Goal: among 13 crystals of space group I-4m2, find one whose effective electron mass is 0.246 mₑ within 0.030 mₑ. Calculations use PBEsol in SIESTA, one crystal at a time.

The table lists the minimum direct gap of each candidate from earlier calculations.

```
candidate	minimum direct gap (eV)
Mg4CdS5	2.731
Hf2SiGeO8	4.787
AlGa2As2P	1.379
Mg3Hg2Te5	0.849
AlGa2Sb3	0.359
Al2Ga3As5	0.961
YScIn2N4	1.136
ScAlIn2N4	1.011
KGaF4	5.052
KAlF4	6.435
GaIn4As2P3	0.315
KInF4	3.773
Zn5Se4S	1.595
```

We use a trend from earlier results for crystals of space group I-4m2: where the minimum direct gap is larger, the effective electron mass is mostly larger. We start with KGaF4, which gives 0.666 mₑ. Too high. Next is Zn5Se4S, whose minimum direct gap is smaller, at 1.595 eV. The result is 0.111 mₑ. A straight line through the last two results puts the target at a minimum direct gap of about 2.436 eV. Of the remaining crystals, Mg4CdS5 comes nearest (2.731 eV). It gives 0.235 mₑ. This is the crystal we wanted. We stop here.